We want the minimum direct gap of BaTiO3 (cubic perovskite) to come to 1.79 eV, within 0.02 eV, by changing the shear strain between [110] and [001]. Calculations with PBE in VASP show when it does. Only the settings 0, +1.8, +3.6 and +5.4 % are available for runs.

The search begins at +3.6 %, which gives 1.67 eV.

Too low. To learn which way to move, we run a second time at +5.4 % and get 1.58 eV.

Draw a straight line through the last two results: it hits the target near +1.2 %. The nearest setting we can use is +1.8 %, and it gives 1.76 eV.

The step helped but was too short. Continuing to 0 % gives 1.84 eV.

Here the search ends without a match. The results for 0 % and +1.8 % bracket 1.79 eV, but neither is close enough. The best available is +1.8 %, giving 1.76 eV. Straight-line interpolation puts the target at about +1.1 %.